The aim here is to find the strain along [100] under uniaxial stress at which Ti2NbWO8 (Immm) has a density of 6.329 g/cm³, give or take 0.005 g/cm³. Each run uses PBEsol in GPAW 26.7.0. The available settings are limited to 0, +1.5, +3 and +4.5 %.

First up is +3 %, giving 6.301 g/cm³. So far the result is too low, and stretching a crystal usually lowers its density. That points to +1.5 %, and the run there gives 6.331 g/cm³. So the answer is +1.5 %, with a result of 6.331 g/cm³. It took two runs to get there. For exactly 6.329 g/cm³, interpolating between the runs gives a setting of about +1.60 %.